Which of 13 films with (100) faces that contain selenium has a surface energy of 0.23 J/m², within 0.03 J/m²? To find out, the surface energy is calculated with r2SCAN in VASP, one candidate at a time.

For every candidate, the mean nearest-neighbour distance is known from previous calculations, as the following table shows.

```
candidate        crystal structure    film  mean nearest-neighbour distance (Å)
TlAuSe2(100)                 I-4m2   9.2 Å                                2.646
ZrSiSe(100)                 P4/nmm   3.6 Å                                2.538
Mg2SeS(100)                   Pmmn   5.6 Å                                2.557
GaTlSe2(100)                I4/mcm  15.9 Å                                2.633
Cd3SeS2(100)                  Imm2   8.4 Å                                2.512
Zn5SeS4(100)                  Imm2   3.8 Å                                2.259
Sn4PbSe5(100)               I4/mmm   8.5 Å                                2.785
SnPbTeSe(100)               P4/nmm   8.8 Å                                2.892
Cd3TeSeS(100)                 Imm2   6.5 Å                                2.598
HfSiSe(100)                 P4/nmm   3.6 Å                                2.531
ThSeO(100)                  P4/nmm   6.0 Å                                2.521
Cd5SeS4(100)                  Imm2   4.2 Å                                2.478
MgZn3CdSe5(100)               Imm2   6.1 Å                                2.455
```

For films with (100) faces that contain selenium, previous calculations show that those with a larger mean nearest-neighbour distance usually have a lower surface energy, and the search makes use of this trend.

To start with, MgZn3CdSe5(100) is calculated and gives 0.46 J/m². That is too high, so the next candidate should have a larger mean nearest-neighbour distance: ZrSiSe(100), with 2.538 Å. It gives 1.01 J/m². Against expectation, ZrSiSe(100) takes the value away from the target. The mean nearest-neighbour distance alone cannot decide the matter, and the search goes on. Since the value is above the target, the search moves to a crystal with a larger mean nearest-neighbour distance, namely Sn4PbSe5(100) (2.785 Å), which gives 0.19 J/m². That is too low, so the next candidate should have a smaller mean nearest-neighbour distance: GaTlSe2(100), with 2.633 Å. It gives 0.20 J/m². This result is close enough to the target of 0.23 J/m², which makes this crystal the one sought.